# Finding a wanted formation energy among crystals of four elements

We search 13 crystals of four elements for a formation energy of -1.69 eV/atom within 0.07 eV/atom, computing one candidate at a time with MACE-MPA-0 in MACE. We start from known values. The next table gives the mean nearest-neighbour distance of each candidate from earlier work.

```
candidate	structure	mean nearest-neighbour distance (Å)
ScInCu2O4	P2/m	1.93
Rb2NaSbI6	P4/mmm	3.21
Zr2HfTiS8	C2/m	2.50
Ga3InAsP3	Amm2	2.42
ZrHfMoN3	P3m1	2.22
AlGa2In3Sb6	Cm	2.74
YScAl2N4	Pm	1.96
AlGaInAs3	P6_3mc	2.52
InTl2AgCl6	P-3m1	2.72
Sr2HfSnO6	Pmna	2.17
TaWSi2Ge2	P4/mmm	2.66
Mn2AlInCo4	R-3m	2.44
Al3In2As4P	Imm2	2.48
```

For crystals of four elements, previous calculations show that mean nearest-neighbour distance and formation energy mostly rise together. A larger mean nearest-neighbour distance thus points to a higher formation energy, and we choose accordingly. First you compute AlGaInAs3 and get -0.33 eV/atom. Since the value exceeds the target, YScAl2N4 comes next, with a smaller mean nearest-neighbour distance of 1.96 Å. It gives -1.45 eV/atom. The result lies above the target. You move to a smaller mean nearest-neighbour distance and pick ScInCu2O4 (1.93 Å), which yields -1.87 eV/atom. After three runs, the search stops. The results and the search rule put the mean nearest-neighbour distance of the wanted crystal between 1.93 Å and 1.96 Å. No untried candidate falls in this window, so the search returns no crystal. Of all results, ScInCu2O4 comes closest, with -1.87 eV/atom.